This section concerns the strain along [100] under uniaxial stress needed for the minimum direct gap of AlGaO3 (Cm) to reach 2.99 eV, within a tolerance of 0.01 eV. I ran PBE calculations in CP2K at successive settings. Calculations can be carried out only at the following settings: 0, +1.5, +3 and +4.5 %.

The initial calculation at 0 % resulted in 3.05 eV.

Starting from an extreme setting gave a value that was too high. With every remaining setting on one side, +1.5 % was tried next, and the result was 2.99 eV. This lies within the tolerance around the target of 2.99 eV, so I ended the search after two runs.